AlN (wurtzite): reaching a target band gap by varying the biaxial strain in the (0001) plane

We want to find the biaxial strain in the (0001) plane at which the band gap of AlN (wurtzite) reaches 3.825 eV, within 0.040 eV. To answer this, we run PBEsol calculations in GPAW. Only the following settings can be computed: -1.2, 0, +1.2 and +2.4 %.

Our starting point is -1.2 %. There the result is 4.309 eV. Too high at the first, end-of-range setting. That leaves settings on one side only. The next, 0 %, gives 4.063 eV. If we draw a straight line through the last two results, it meets the target near +1.2 %. We therefore run at +1.2 %, the closest available setting, and obtain 3.817 eV. This value is close enough to the target, so the search is finished.